At which share of S replaced by Te does the mean nearest-neighbour distance of InS (Pnnm) reach 2.81 Å, within 0.02 Å? To answer this, calculations with PBEsol in the unnamed plane-wave code are run at several settings. Runs can be made at 0, 25, 50, 75 and 100 %, but not at values in between or beyond these.

The search opens with a run at 100 %, and the result is 2.86 Å. The first run already used a setting at one end of the available range, and its value came out too high. Only settings on one side of it are therefore left to try, so the search moves on to 75 %, which gives 2.74 Å. The search ends without a suitable setting. The results for the neighbouring settings 75 % and 100 % lie on either side of the target of 2.81 Å, but neither falls within the tolerance. The closer of the two is 100 %, with 2.86 Å, and a straight line between the two results would reach the target at about 90 %.